## Finding the strain along [010] under uniaxial stress that gives Si6GeSn (Amm2) a chosen transverse strain

This section looks for the strain along [010] under uniaxial stress at which Si6GeSn (Amm2) has a transverse strain of 0.16 %. A deviation of 0.03 % is allowed. The calculations use r2SCAN in VASP 6.6.1. We were limited to runs at -1.6, -0.8, +0.8 and +1.6 %.

The first calculation is at +1.6 %. The result is -0.33 %.

So far the result is too low. Since a crystal that is stretched in one direction usually shrinks across it, the next setting should be +0.8 %. The run with +0.8 % gives -0.17 %.

I drew a straight line through the last two results. It meets the target at about -0.85 %. The nearest setting is -0.8 %, which gives 0.16 %.

The target of 0.16 % is met within the tolerance. The search took three runs.

Here are all the runs in the order they were carried out.

```
strain (%)  transverse strain (%)
1.6                         -0.33
0.8                         -0.17
-0.8                         0.16
```